# Finding the biaxial strain in the (10-10) plane that gives Zr2Nb4C3N3 (P3m1) a chosen in-plane stress

We want to find the biaxial strain in the (10-10) plane at which Zr2Nb4C3N3 (P3m1) has an in-plane stress of 6.70 GPa, with a tolerance of 1.00 GPa. To do this, we run PBE calculations in GPAW at several settings. Only a fixed set of settings is available for the runs, namely -2.4, -1.2, +1.2 and +2.4 %.

At +2.4 %, the starting point, the calculation yields 12.77 GPa. The result so far is too high. Since more stretching needs more tensile stress, the next setting should lie on the side that corrects this, so we ran -1.2 %, which gave -7.54 GPa.

The last two runs define a straight line, and it meets the target at about +1.3 %. Since +1.2 % is the nearest setting we can use, we run there and find 6.76 GPa. That is close enough to the target of 6.70 GPa, and no further runs were needed. In total the search took three runs.